The goal is the strain along [100] under uniaxial stress at which Mo4TeSe4S3 (Cm) has a density of 6.463 g/cm³, to within 0.008 g/cm³. Each run uses PBE+D3(BJ) in the unnamed code. Only 0, +1, +2 and +3 % are open to calculation.

The first run, at +3 %, gives 6.416 g/cm³. The value so far is too low. Since stretching a crystal usually lowers its density, the next setting is +1 %. It gives 6.521 g/cm³.

A linear estimate from the last two points gives about +2.1 %. We run the closest available setting, +2 %, and get 6.468 g/cm³. Close enough to the target of 6.463 g/cm³. The search ends after three runs.